# Selecting from crystals of three elements by bulk modulus

There are 9 crystals of three elements to choose from. The aim is a bulk modulus of 23.1 GPa, within 2.0 GPa. Candidates are calculated one after the other with PBE+D3 in SIESTA 5.4.2. Each candidate's formation energy is available from earlier calculations. These values appear in the table that follows.

| candidate | structure | formation energy (eV/atom) |
|---|---|---|
| MgHgI4 | P-4m2 | -0.980 |
| CsNaF2 | P4/mmm | -2.721 |
| MgZnSe2 | R3m | -0.953 |
| MgHgS2 | P-4m2 | -0.950 |
| B2PN | Cm | -0.517 |
| BiAsF10 | P4/m | -1.722 |
| Rb4ClF3 | Pm-3m | -2.688 |
| Mg3AsP | Pmm2 | -0.578 |
| Al3As2P | Imm2 | -0.555 |

Earlier results suggest a rule that holds for crystals of three elements. Where the formation energy is higher, the bulk modulus is mostly higher as well. We follow this rule in choosing candidates.

1. First, MgHgS2 is calculated. Its bulk modulus is 59.7 GPa.
2. This is too high. The next candidate should have a lower formation energy. We take BiAsF10, with a formation energy of -1.722 eV/atom. It gives 21.9 GPa.

With this result the target is met. The search ends here.